Reaching a set mean nearest-neighbour distance in CaCN2 (R-3m) by changing the share of Ca replaced by Cd

For CaCN2 (R-3m), which share of Ca replaced by Cd brings the mean nearest-neighbour distance to 1.548 Å, within 0.001 Å? We calculate it with rev-vdW-DF2, using CP2K. Only 0, 33.3, 66.7 and 100 % are possible settings for a run here.

Starting from 33.3 %, we obtain 1.541 Å.

The value falls short, but one run gives no direction. At 66.7 % we get 1.534 Å.

We stepped the wrong way, so we turn around to 0 %. The result is 1.548 Å.

This is close enough to 1.548 Å, within the tolerance. The search ends after three runs.